The aim is to find the biaxial strain in the (001) plane at which Ta2NbAsO10 (Amm2) has a mean nearest-neighbour distance of 1.8221 Å within 0.0005 Å, using PBE calculations in the unnamed plane-wave code. Runs are available only at -1.5, 0, +1.5 and +3 %.

The search starts at -1.5 %, where the value is 1.8198 Å.

The last result is too low. Given that stretching a crystal usually moves its atoms apart, the search continues with 0 %. The result there is 1.8219 Å.

This meets the target of 1.8221 Å within the allowed deviation. No further runs are needed.